This search goes through 15 crystals of space group R-3m that contain oxygen looking for a minimum direct gap of 3.7 eV, within 0.1 eV. We run PBEsol in VASP on one candidate at a time. From previous calculations we know the formation energy for every candidate. Here they are:

```
candidate       formation energy (eV/atom)
AlGaAg2O4                           -1.687
Cu3AgO2                             -0.353
Ba2CuClO2                           -2.194
Ba2AgClO2                           -2.108
ZrHf3O8                             -3.595
Zr3HfO8                             -3.546
InAgO2                              -1.107
KCu3O2                              -0.610
MgGeO2                              -1.699
Mg3Hg2O5                            -1.711
Ba2AuClO2                           -2.139
SrCa2Zr2Nb2O12                      -3.110
Ba2In2HgO6                          -1.441
Mg3Cd2O5                            -2.077
BaHgO2                              -1.646
```

Previous calculations on crystals of space group R-3m that contain oxygen show a pattern: where the formation energy is higher, the minimum direct gap is mostly smaller. This steers our choice.

Starting with InAgO2, we get a minimum direct gap of 1.0 eV. Too low. Going to a lower formation energy, we tried Zr3HfO8 (-3.546 eV/atom) and got 3.7 eV. That matches the target of 3.7 eV, so this crystal is our answer and the search is done.